The biaxial strain in the (001) plane at which AlGa3P4 (Cm) reaches a set volume per atom

The volume per atom of AlGa3P4 (Cm) depends on the biaxial strain in the (001) plane. The aim is a value of 21.80 Å³, within 0.06 Å³. The runs use GFN1-xTB in tblite. Calculations are available only at -1.5, 0, +1.5 and +3 %.

The search starts at 0 %. The result is 22.21 Å³. A result that is too high calls for a change of setting. The change is chosen because stretching a crystal usually gives it more volume. -1.5 % is taken next. It yields 21.79 Å³. The tolerance is met. The search took two runs in total. The runs interpolate to about -1.46 % for a value of exactly 21.80 Å³.